**Search over strain along [1-100] under uniaxial stress for a chosen Fermi velocity of AuSn (NiAs type)**

This section looks for the strain along [1-100] under uniaxial stress that gives AuSn (NiAs type) a Fermi velocity of 11.978 ×10⁵ m/s, within 0.020 ×10⁵ m/s. All runs use r2SCAN+D3(BJ) in GPAW. Atomic positions and cells were relaxed beforehand with r2SCAN. Calculations are available only at 0, +1, +2 and +3 %.

Run 1 is at 0 % and gives 12.070 ×10⁵ m/s. A value that is too high came from the first run. That run used a setting at the end of the range. The remaining candidates all lie on one side. +1 % comes next. The result is 11.981 ×10⁵ m/s. The tolerance is met. The search took two runs in total.